A target density among crystals of three elements

A density of 7.181 g/cm³, within 0.200 g/cm³, is sought among 9 crystals of three elements. Candidates are calculated one after another with CHGNet 0.3.0+D3(BJ) in the chgnet package. For all candidates, the mean atomic mass is known in advance. The values are as follows.

| candidate | structure | mean atomic mass (u) |
|---|---|---|
| BiSbSe3 | Cm | 113.5 |
| NaNO3 | R-3c | 17.0 |
| Al2GaN3 | P3m1 | 27.6 |
| ZrHfO4 | Pmmn | 55.6 |
| HfWO5 | Cc | 63.2 |
| Zn2SeS | P-4m2 | 60.4 |
| H4NF | P6_3mc | 6.2 |
| SrTiO3 | I4/mcm | 36.7 |
| Si2GeO6 | C2 | 25.0 |

Earlier results for crystals of three elements show that those with a higher mean atomic mass mostly have a higher density. This trend guided the choice of candidates. Zn2SeS is calculated first. Its density comes out as 4.786 g/cm³. The result is too low. The next crystal, BiSbSe3, has a higher mean atomic mass of 113.5 u. It yields 7.270 g/cm³. This is the crystal that was looked for. No further crystals were checked.